## Search for the pressure that yields a specified lattice parameter a in In2SbAs (P3m1)

Runs at different values of the pressure were performed with optB88-vdW in CP2K in order to bring the lattice parameter a of In2SbAs (P3m1) to 4.5450 Å, within 0.0070 Å. The settings accessible to the calculations are restricted to 0, 1.5, 3 and 4.5 GPa.

The initial run is performed at 1.5 GPa and gives 4.4893 Å. It is known that pressure usually shortens the lattice parameters. With the value so far too low, 0 GPa was therefore calculated next, giving 4.5423 Å. The result therefore agrees with the target of 4.5450 Å within the tolerance, so no further runs were made. In total, two runs were required.